# Matching a chosen surface energy within a set of films with (11-20) faces

The question here is which of 10 films with (11-20) faces has a surface energy of 0.6 J/m², within 0.1 J/m². We calculate the surface energy one candidate at a time, with PET-OMat-S+D3(BJ) in UPET 0.3.1. For reference, the candidates and their mean nearest-neighbour distances from earlier calculations are:

| candidate | crystal structure | film | mean nearest-neighbour distance (Å) |
|---|---|---|---|
| Al2AsP(11-20) | R3m | 9.9 Å | 2.365 |
| AlN(11-20) | wurtzite | 11.0 Å | 1.854 |
| Y2Ni2SiTe(11-20) | R3m | 8.6 Å | 2.496 |
| CdTe(11-20) | wurtzite | 11.7 Å | 2.800 |
| AlGaCu2O4(11-20) | P-3m1 | 4.4 Å | 1.826 |
| InBSbP(11-20) | P3m1 | 5.8 Å | 2.153 |
| GaInN2(11-20) | P3m1 | 8.4 Å | 1.971 |
| MgZnSe2(11-20) | P3m1 | 8.2 Å | 2.451 |
| CdS(11-20) | wurtzite | 6.2 Å | 2.496 |
| AlGaInN3(11-20) | P3m1 | 9.1 Å | 1.941 |

Earlier results for films with (11-20) faces show that those with a larger mean nearest-neighbour distance mostly have a lower surface energy. This guides which candidate to try next. The first candidate is CdTe(11-20), and its surface energy comes out at 0.3 J/m². Since we fell short, the next choice is CdS(11-20), with a smaller mean nearest-neighbour distance of 2.496 Å. Its result is 0.5 J/m². The result lies within the tolerance, which makes this crystal the answer.